Finding the right biaxial strain in the (0001) plane for a chosen maximum zone-centre phonon frequency without LO shift in WN (WC type)

The aim is to find the biaxial strain in the (0001) plane that gives WN (WC type) a maximum zone-centre phonon frequency without LO shift of 414.4 cm⁻¹, within 3.0 cm⁻¹. This is worked out with a series of calculations using PET-MAD-S 1.6 in UPET 0.3.1. The choice is limited to the settings that can actually be calculated, namely 0, +1, +2 and +3 %.

The first run, at 0 %, gives 443.2 cm⁻¹.

The opening run sat at one end of the range of settings, and its value was too high. With only one direction left to explore, we move to +1 %, which produces 432.9 cm⁻¹.

The linear estimate from the last two runs is about +2.8 %. The nearest setting to that is +3 %, and the run there gives 409.3 cm⁻¹.

With the target caught between +1 % and +3 %, +2 % is the natural next step. It gives 422.2 cm⁻¹.

The search ends without a match. Settings +2 % and +3 % sit next to each other and bracket the target of 414.4 cm⁻¹, but both results miss it by more than the tolerance. Of the two, +3 % comes closer, with 409.3 cm⁻¹. Drawing a straight line between them puts the target at roughly +2.6 %.